## How the density of HfO2 (P4_2/nmc) depends on biaxial strain in the (100) plane

At what biaxial strain in the (100) plane does the density of HfO2 (P4_2/nmc) come to 10.715 g/cm³, to within 0.030 g/cm³? I looked for it with HISS, run in the unnamed code. I can only run it at -2.4, -1.2, 0, +1.2 and +2.4 %.

I started at 0 %. That gives 10.656 g/cm³.
Right now the value is too low. Since stretching a crystal usually lowers its density, I moved to -2.4 %. The value there is 10.978 g/cm³.
The results at -2.4 % and 0 % bracket the target. The next run was at -1.2 %, in between, and gives 10.816 g/cm³.
I ran out of settings to try. The target of 10.715 g/cm³ is bracketed by -1.2 % and 0 %, which sit next to each other. Neither result is close enough. The best available is 0 %, at 10.656 g/cm³. Drawing a straight line between the two results, the target would fall at about -0.4 %.